Which of the point defects in crystals that contain ruthenium has the wanted substitution energy

The task: among 11 point defects in crystals that contain ruthenium, find one with a substitution energy of 0.34 eV, within 0.07 eV. Each candidate is calculated in turn with PBEsol in GPAW 26.7.0. Earlier calculations give the change in volume per atom of each candidate. The table lists them.

```
candidate,crystal structure,defect,change in volume (%)
NbAlRu2,Heusler,"Zn-doped, cell of 32 atoms",-0.07
Al4CoPtRu2,P4/mmm,"Fe-doped, cell of 32 atoms",-0.80
Al2Ru,I4/mmm,"Ag-doped, −0.5% biaxial strain in the (001) plane, cell of 27 atoms",0.63
Ti2Al2RhRu3,P4/mmm,"Au-doped, cell of 32 atoms",1.03
PtRu2,R32,"Pd-doped, cell of 24 atoms",0.53
TaRu,R-3m,"Nb-doped, cell of 32 atoms",-0.10
LaCeRu4,F-43m,"Y-doped, cell of 24 atoms",0.01
RuAs2,Pnnm,"Sn-doped, cell of 24 atoms",1.80
Al2NiAgRu,I4mm,"Pt-doped, cell of 25 atoms",-0.61
RuSi,CsCl type,"Ga-doped, cell of 32 atoms",0.27
RuGe,P2_13,"In-doped, cell of 32 atoms",1.80
```

For point defects in crystals that contain ruthenium, earlier results help. When the change in volume per atom is larger, the substitution energy is mostly higher as well. The choice follows this trend.

The search begins with Pd-doped PtRu2. It gives 0.50 eV.

The value is above the target. Next is Ga-doped RuSi, with a smaller change in volume per atom of 0.27 %. It gives 0.34 eV.

Close enough. This is the crystal with a result near 0.34 eV, and no more candidates are needed.